Al9Ir2 (P2_1/c): choice of strain along [001] under uniaxial stress for a target volume per atom

The target is a volume per atom of 16.18 Å³ for Al9Ir2 (P2_1/c), with a tolerance of 0.02 Å³. The setting varied is strain along [001] under uniaxial stress. Each run is a PBE calculation in VASP. Calculations can be run at -3.6, -2.4, -1.2 and 0 % and at no other settings.

The search starts at 0 %. The result there is 16.42 Å³. So far the result is too high. Since stretching a crystal usually gives it more volume, the search moves to -1.2 %. The value there is 16.30 Å³. By a straight line through the last two results, the target lies at about -2.4 %. -2.4 % is the nearest setting that can be used. It gives 16.18 Å³. That is within the allowed distance from 16.18 Å³. The search is complete.